For La2CoSnO6 (Fm-3m), the pressure giving a net spin moment per atom of 0.094 μB within 0.001 μB is sought through HSE06 calculations in the unnamed code. Before the present calculations, each structure was relaxed with PBE. Runs are available at 0, 2.5, 5 and 10 GPa and at no intermediate values.

At 0 GPa, the initial calculation yields 0.300 μB. Starting from the outermost setting produced a result that was too high. This leaves one side of the range, and 5 GPa is tried next, giving 0.097 μB. The last step went the right way but not far enough, so 10 GPa is next. It gives 0.094 μB. This value is within the tolerance, and the search stops here after three runs.